### Thickness of a film with (001) faces and the work function of NbC (rock salt): locating a target value

Exercise: at which thickness of a film with (001) faces does the work function of NbC (rock salt) reach 4.05 eV, within 0.01 eV? We answer this with calculations using LDA in PySCF. The crystal structures were relaxed beforehand with PBEsol. The allowed settings are 4.4, 6.7, 8.9 and 11.1 Å. We cannot run a calculation at any other setting.

We start at 6.7 Å. The result is 3.98 eV. The value is below the target. We do not yet know the direction. A second run at 8.9 Å gives 4.05 eV. This meets the target of 4.05 eV within the tolerance. The search took two runs.